# Tuning the minimum direct gap of GeBi2Sb2Te7 (P-3m1) by biaxial strain in the (0001) plane

For GeBi2Sb2Te7 (P-3m1), the aim is a minimum direct gap of 0.30 eV within 0.01 eV, reached by varying the biaxial strain in the (0001) plane. The runs use rev-vdW-DF2 in Quantum ESPRESSO 7.5. Runs can be carried out at -1, -0.5, 0, +0.5 and +1 %, and at no other setting.

Starting at 0 %, the calculation returns 0.25 eV.

The result lies below the target. Since one run alone does not indicate the direction, a second run follows at +1 %, giving 0.21 eV.

A linear estimate from the last two results places the target near -1.25 %. The closest setting available, -1 %, yields 0.30 eV.

The target of 0.30 eV is thereby met within the tolerance, and the search ends after three runs.